### Selection of crystals of space group R3m by minimum optical phonon frequency

Among 12 crystals of space group R3m, one is sought whose minimum optical phonon frequency lies within 5.00 cm⁻¹ of 41.02 cm⁻¹. Candidates are calculated one after the other, using SevenNet-l3i5 in SevenNet 0.13.0.

Earlier calculations provide these values of the mean nearest-neighbour distance:

```
candidate	mean nearest-neighbour distance (Å)
SiGe4Sn5	2.6244
MgCd3Se2S2	2.5906
AlBN2	1.6594
Al3BSb3As	2.4882
Mg3Al2O6	1.9364
Zr4SeS7	2.5925
HfTiCO	2.2099
HfTaSiC	2.3508
Ga4Sb2AsP	2.5046
Ga6InSb5P2	2.5623
Mg3AlInO6	1.9651
Zn5Te2Se2S	2.4928
```

Earlier results for crystals of space group R3m show that a larger mean nearest-neighbour distance mostly goes with a lower minimum optical phonon frequency. This guides the choice of candidates. The first candidate is Mg3Al2O6. Its minimum optical phonon frequency comes out at 83.60 cm⁻¹. Too high. HfTiCO is chosen next for its larger mean nearest-neighbour distance of 2.2099 Å. The result is 158.22 cm⁻¹. HfTiCO did not behave as the rule of thumb expects. Its result went further from the target. So the mean nearest-neighbour distance alone does not decide. Since the value exceeds the target, the next candidate was chosen with a larger mean nearest-neighbour distance. This is SiGe4Sn5, at 2.6244 Å, and the result was 25.55 cm⁻¹. A straight line through the last two results puts the target at a mean nearest-neighbour distance of about 2.5761 Å. Of the candidates left, Ga6InSb5P2 comes nearest, with 2.5623 Å. It gives 21.35 cm⁻¹. The result for Ga6InSb5P2 moved away from the target, against the rule of thumb. The mean nearest-neighbour distance is not all that counts. Since the value is too low, we look for a smaller mean nearest-neighbour distance. Al3BSb3As, at 2.4882 Å, gives 44.25 cm⁻¹. The crystal meets the target. No further candidates are needed.